# Tuning the mean nearest-neighbour distance of HfSe2 (CdI2 type) by biaxial strain in the (0001) plane

At which biaxial strain in the (0001) plane does the mean nearest-neighbour distance of HfSe2 (CdI2 type) come to 2.6520 Å? The tolerance is 0.0010 Å. Runs are done with PBE+D3(BJ) in VASP. Calculations can be done for -3, -2, -1 and 0 % and for no other settings.

The first run is at 0 %. It gives 2.6662 Å. The result is too high. From physics, stretching a crystal usually moves its atoms apart. That points to -1 % as the next setting. -1 % gives 2.6586 Å. Drawing a straight line through the two latest runs points to about -1.9 %. So the next run is at -2 %, which gives 2.6514 Å. This is within the tolerance. The search ends here.